The pressure at which the effective hole mass of RuO4 (P-43n) comes to 3.41 mₑ, within 0.02 mₑ, is sought. Calculations were performed with r2SCAN+D3(BJ) in VASP. No settings other than 0, 0.5, 1 and 2 GPa were considered in the calculations.

The first run, at 0 GPa, gives 3.64 mₑ. The extreme setting used first gave too high a value. Consequently, only the settings on one side were left to be tried, and the run with 0.5 GPa followed, yielding 3.51 mₑ. A straight line through the last two runs reaches the target at about 0.88 GPa. The nearest available setting is 1 GPa, which gives 3.42 mₑ. The target 3.41 mₑ is thereby reached within the tolerance, and no further runs were made.

In the table below, the runs described above are given in chronological order.

```json
[
  {"pressure (GPa)": 0, "hole mass (mₑ)": 3.64},
  {"pressure (GPa)": 0.5, "hole mass (mₑ)": 3.51},
  {"pressure (GPa)": 1, "hole mass (mₑ)": 3.42}
]
```